**Search over biaxial strain in the (0001) plane for a target mean nearest-neighbour distance of Ti4WC5 (R-3m)**

The aim was to find the biaxial strain in the (0001) plane at which the mean nearest-neighbour distance of Ti4WC5 (R-3m) reached 2.1746 Å, within 0.0010 Å. This was answered with PBE calculations in SIESTA. The set of settings was fixed in advance at -0.8, 0, +0.8 and +1.6 %, so runs could be made at these values only.

At -0.8 %, the first run gave 2.1588 Å. With the value so far too low, the search moved to the side indicated by the physics, because stretching a crystal usually moves its atoms apart. The run at 0 % gave 2.1668 Å. The last two runs, joined by a straight line, met the target near +0.78 %. The next run used +0.8 %, as near as was available, and gave 2.1749 Å. The value lay within the tolerance, which ended the search.